### Finding the pressure at which LuZrAu3Pt (Cm) reaches a given volume per atom

For LuZrAu3Pt (Cm), the volume per atom depends on the pressure. Using PET-MAD-S 1.6 in UPET, we search for the pressure that gives 18.715 Å³, within 0.100 Å³. Consider only 0, 4, 8 and 16 GPa, since runs at any other setting are not possible here.

Start with 4 GPa. The result is 18.380 Å³. The value so far is too low. Since pressure lowers the volume per atom, the next setting is 0 GPa. It gives 18.962 Å³. The settings 0 GPa and 4 GPa are neighbours, and the target 18.715 Å³ lies between their results, but neither result is within the tolerance. The closer of the two is 0 GPa, with 18.962 Å³. Linear interpolation between the two results reaches the target at about 1.7 GPa.